Picking a crystal by electron affinity from among films that contain aluminium

We have 9 films that contain aluminium, and we want the one whose electron affinity comes to 3.6 eV, give or take 0.1 eV. Each candidate gets its own PBE+D3(BJ) calculation in GPAW 26.7.0. Before any of this, the structures had already been relaxed with LDA.

The table below lists the band gap for each candidate, taken from earlier calculations.

\begin{tabular}{lrrr}
\hline
candidate & crystal structure & film & band gap (eV) \\
\hline
Al2InAs3(100) & I-4m2 & 8.2 Å & 1.019 \\
AlInAsP(11-20) & R3m & 8.1 Å & 1.296 \\
AlIn2As2P(010) & Cm & 6.2 Å & 0.465 \\
AlN(10-10) & wurtzite & 16.1 Å & 2.812 \\
Al4As3P(10-10) & – & 14 Å, P at the surface & 1.570 \\
Al4As3N(10-10) & – & 14 Å, N at the surface & 1.046 \\
AlAs(10-10) & – & 14 Å, As at the surface & 1.458 \\
Al4SbAs3(10-10) & – & 14 Å, Sb at the surface & 0.655 \\
GaAlP2(11-20) & P3m1 & 3.8 Å & 2.098 \\
\hline
\end{tabular}

To choose the next candidate, we lean on earlier results for films that contain aluminium, which show that those with a larger band gap mostly have a smaller electron affinity.

1. We begin with AlAs(10-10). The calculation gives 3.8 eV.
2. Too high. Al4As3P(10-10), whose band gap is 1.570 eV, is larger in band gap and gives 3.9 eV.
3. With Al4As3P(10-10) we actually got further from the target, which the rule of thumb didn't predict. Clearly the band gap doesn't decide everything. Since the value is too high, we move to a larger band gap. The candidate is GaAlP2(11-20) (2.098 eV), which gives 3.6 eV.

That settles it: this is the crystal we were looking for, found after three runs.